### Finding the biaxial strain in the (001) plane at which Hf5Co4Ni (P4/mmm) reaches a target density

Goal: find the biaxial strain in the (001) plane that gives Hf5Co4Ni (P4/mmm) a density of 12.84 g/cm³, to within 0.02 g/cm³. Method: PBEsol in VASP 6.6.1. Runs are possible only at 0, +1, +2 and +3 %.

We start at 0 %. The result is 13.12 g/cm³.

The value so far is too high. Since stretching a crystal usually lowers its density, the next setting is +2 %. It gives 12.85 g/cm³. Close enough. The search stops after two runs.